**Setting the lattice parameter b of La3NbO7 (Cmcm) through control of share of La replaced by Y**

The aim is to find the share of La replaced by Y that brings the lattice parameter b of La3NbO7 (Cmcm) to 7.47 Å within 0.01 Å, using MACE-MPA-0 calculations performed in MACE 0.3.16. The available runs are restricted to the settings 0, 33.3, 50, 83.3 and 100 %.

At 100 %, the first run yields 7.39 Å. Because the initial run was made at the extreme setting and its value was too low, the search could continue in one direction only. At 50 % the value is 7.51 Å. Since the results at 50 % and 100 % bracket the target, 83.3 %, which lies between them, is chosen next. It yields 7.45 Å. No available setting reproduces the target of 7.47 Å within the tolerance. It lies between the results for the neighbouring settings 50 % and 83.3 %, of which 83.3 % is closer, with 7.45 Å. Linear interpolation between the two gives about 72 %.